# Finding the share of Li replaced by Na that gives Li2O (antifluorite) the wanted density

I need the share of Li replaced by Na at which Li2O (antifluorite) has a density of 2.10 g/cm³, with a tolerance of 0.02 g/cm³. To find it I ran PBE calculations in VASP at several settings. The settings open to me are 0, 25, 50, 87.5 and 100 %. Nothing in between can be run.

Starting point: 0 %, with a result of 2.00 g/cm³. I began at one end of the available settings. The value was too low, so the only settings left to try were on one side, and I continued with 50 %. It gave 2.16 g/cm³. A straight line through the last two runs reaches the target at about 31 %. The nearest available setting is 25 %, which gives 2.06 g/cm³. I found no setting that works. 25 % and 50 % are adjacent settings whose results bracket 2.10 g/cm³, yet both miss it by more than the tolerance. The nearer one is 25 %, at 2.06 g/cm³. Linear interpolation puts the target at roughly 35 %.